The density of SrTiO3 (cubic perovskite) is to be brought to 4.994 g/cm³, within 0.005 g/cm³, by adjusting the biaxial strain in the (001) plane. Each setting is calculated with rigid-ion Morse using LAMMPS 22 Jul 2025. Calculations are available only at the following settings: -1, -0.5, 0, +0.5 and +1 %.

The search begins at −0.5 %, which gives 5.073 g/cm³. It is known that stretching a crystal usually lowers its density. With the current value too high, the next run therefore uses +0.5 % and returns 5.022 g/cm³. A linear estimate based on the last two runs gives about +1.05 %. Taking the nearest available setting, +1 %, the result is 4.996 g/cm³. With 4.996 g/cm³ at +1 %, the target is reached.